Which of the crystals of three elements has the wanted minimum direct gap

Goal: which of 14 crystals of three elements has a minimum direct gap of 2.4 eV, within 0.1 eV? Minimum direct gap calculated one candidate at a time, with PBE in FLEUR. Before these runs, all structures were relaxed with PBEsol. Table of candidates with their known mean atomic mass:

\begin{tabular}{lrr}
\hline
candidate & structure & mean atomic mass (u) \\
\hline
CdHF & half-Heusler & 44 \\
KAgTe & P4/nmm & 92 \\
TaIrO4 & P2\_1/c & 73 \\
Si3SnO8 & Cmmm & 28 \\
NaPN2 & I-42d & 20 \\
AgBiS2 & R-3m & 95 \\
Ca5As3H & P6\_3/mcm & 47 \\
CaInAs & P3m1 & 77 \\
Li7NbO6 & R3 & 17 \\
YbPbS2 & R-3m & 111 \\
NaAgCl2 & R-3m & 50 \\
HfTiO4 & P4/nbm & 48 \\
GaIn2P3 & I-4m2 & 65 \\
CsCdBr3 & P6\_3/mmc & 97 \\
\hline
\end{tabular}

Earlier results on crystals of three elements: as the mean atomic mass rises, the minimum direct gap mostly falls. A higher mean atomic mass usually means a smaller minimum direct gap. This guides which candidate to try.

First candidate: TaIrO4. Minimum direct gap: 0.4 eV.

Too low a result points to a lower mean atomic mass, and Si3SnO8, at 28 u, is calculated next, yielding 3.4 eV.

From the last two results, a straight line points to a mean atomic mass of about 43 u. Ran CdHF (44 u): 2.4 eV.

That matches the target of 2.4 eV. This is the crystal we looked for.